## Matching a set net spin moment per atom within crystals of space group Pmmm that contain palladium

The task is to find, among 10 crystals of space group Pmmm that contain palladium, the one with a net spin moment per atom of 1.34 μB within 0.03 μB. Calculations with LDA in FLEUR treat the candidates one by one. The calculations use crystal structures relaxed beforehand with another method, PBEsol. For each candidate, the density of states near the Fermi level is already known from earlier calculations:

```json
[
  {"candidate": "CoPdPtRu", "DOS within 0.2 eV of the Fermi level (states/eV per atom)": 1.6},
  {"candidate": "Co4PdPt3", "DOS within 0.2 eV of the Fermi level (states/eV per atom)": 1.2},
  {"candidate": "FeCoPdPt", "DOS within 0.2 eV of the Fermi level (states/eV per atom)": 0.8},
  {"candidate": "Fe2CoPd", "DOS within 0.2 eV of the Fermi level (states/eV per atom)": 1.1},
  {"candidate": "Mn2Ni4PdPt", "DOS within 0.2 eV of the Fermi level (states/eV per atom)": 1.2},
  {"candidate": "FeCoNiPd", "DOS within 0.2 eV of the Fermi level (states/eV per atom)": 0.8},
  {"candidate": "FeCoPdRh", "DOS within 0.2 eV of the Fermi level (states/eV per atom)": 1.2},
  {"candidate": "MnNiPdPt", "DOS within 0.2 eV of the Fermi level (states/eV per atom)": 1.1},
  {"candidate": "Mn2Ni4AuPd", "DOS within 0.2 eV of the Fermi level (states/eV per atom)": 1.0},
  {"candidate": "CoCuPdPt", "DOS within 0.2 eV of the Fermi level (states/eV per atom)": 1.5}
]
```

The search relies on a trend from earlier results for crystals of space group Pmmm that contain palladium: where the density of states near the Fermi level is higher, the net spin moment per atom is mostly smaller.

CoPdPtRu comes first and gives 0.47 μB. The result falls short of the target. The search moves to a lower density of states near the Fermi level and takes Mn2Ni4AuPd (1.0 states/eV per atom), which gives 1.11 μB. Since the value lies below the target, the search picks FeCoPdPt, whose density of states near the Fermi level of 0.8 states/eV per atom is lower. It gives 1.33 μB. This crystal meets the target of 1.34 μB, so no further candidate follows.